Finding the volume per atom that gives BAs (zinc blende) a chosen band gap

The aim here is to find the volume per atom at which the band gap of BAs (zinc blende) reaches 2.52 eV, to within 0.01 eV. This was done with calculations using B3LYP5 in VASP 6.6.1. In practice, runs were possible at the following settings and no others: 12.809, 13.354, 13.899 and 14.444 Å³.

The first run, at 13.899 Å³, gives 2.54 eV. The value is above the target, but with only one result the direction is unclear, so I tried 13.354 Å³ next, which gives 2.52 eV. As this falls within the tolerance, no further runs were needed.